The linear thermal expansion coefficient at 300 K of V (bcc) depends on the share of V replaced by W. The setting at which it reaches 6.9 ×10⁻⁶/K, within 0.2 ×10⁻⁶/K, is located here by calculations with PBEsol in VASP. It should be understood that results can be obtained solely at 0, 25, 50, 75 and 100 %.

Starting at 100 %, one obtains 4.4 ×10⁻⁶/K. The first run used a setting at one end of the available range, and its result was too low. Only settings on one side therefore remain, and the next run uses 75 %, which gives 4.7 ×10⁻⁶/K. The last step went in the right direction but not far enough. The next run, at 25 %, gives 6.8 ×10⁻⁶/K. This value lies within the tolerance, so no further runs are needed.